Finding the biaxial strain in the (100) plane at which BiVO4 (I4_1/amd) attains a chosen mean nearest-neighbour distance

At what biaxial strain in the (100) plane does BiVO4 (I4_1/amd) reach a mean nearest-neighbour distance of 1.8279 Å, within 0.0002 Å? I addressed this with a series of PBEsol calculations in VASP 6.6.1. Calculations can be carried out only at the following settings: -1.6, -0.8, 0, +0.8 and +1.6 %.

I started the search at -0.8 %, which gave 1.8213 Å. It is known that stretching a crystal usually moves its atoms apart. As my value so far was too low, I moved to +0.8 %, where the calculation gave 1.8284 Å. The runs at -0.8 % and +0.8 % fall on either side of the target. I therefore tried 0 %, in between, and found 1.8279 Å. This is close enough to 1.8279 Å to fall within the tolerance, so no further runs were needed.